Screening crystals that contain aluminium for a given effective electron mass

Among 12 crystals that contain aluminium, one is sought whose effective electron mass equals 0.129 mₑ to within 0.020 mₑ. Calculations with PBEsol in VASP 6.6.1 are made for a single candidate at a time. The minimum direct gap of each candidate is known from earlier calculations and is listed below.

```
candidate     structure  minimum direct gap (eV)
CaAlInO4            R3m                      2.4
TaVAl2O8             P2                      1.9
AlCuSe2           I-42d                      0.9
AlInSe3              Cm                      1.1
YAlGa2N4          P-42m                      2.2
La2YAlO6           Amm2                      3.0
YAlO3            I4/mcm                      3.6
Al3Ga3InAs7          Cm                      0.8
Al2CS             P-4m2                      1.3
ScAl2Ga3N6         P31m                      2.7
AlAgSeS      I2_12_12_1                      1.5
AlGaAg2O4         P-3m1                      2.3
```

For crystals that contain aluminium, previous results indicate that the effective electron mass is mostly larger where the minimum direct gap is larger, and the search makes use of this.

A first calculation, for AlGaAg2O4, returns 0.398 mₑ. This is too high, so a crystal with a smaller minimum direct gap comes next: TaVAl2O8, whose minimum direct gap is 1.9 eV. It gives 2.864 mₑ. The rule of thumb fails for TaVAl2O8, whose result lies further from the target, so the minimum direct gap cannot be all that matters. The search continues from here. With the value above the target, a candidate with a smaller minimum direct gap is needed, and Al3Ga3InAs7 (0.8 eV) gives 0.057 mₑ. Drawing a straight line through the two latest results gives a minimum direct gap of about 0.8 eV. AlCuSe2, with 0.9 eV, is the nearest of those remaining and gives 0.112 mₑ. This meets the target of 0.129 mₑ to within tolerance, and the search among the crystals ends.